To find the biaxial strain in the (110) plane for which the density of AlRu (CsCl type) is 7.87 g/cm³ (within 0.02 g/cm³), I ran a series of PET-MAD-S 1.6 calculations in UPET. Only -1.5, -0.75, 0, +0.75 and +1.5 % can be used as settings.

At 0 %, the first calculation yields 8.03 g/cm³. I found the value to be too high. As stretching a crystal usually lowers its density, the next setting to try was +1.5 %, and it gave 7.87 g/cm³. This is within the tolerance of the target, so I stopped the search here.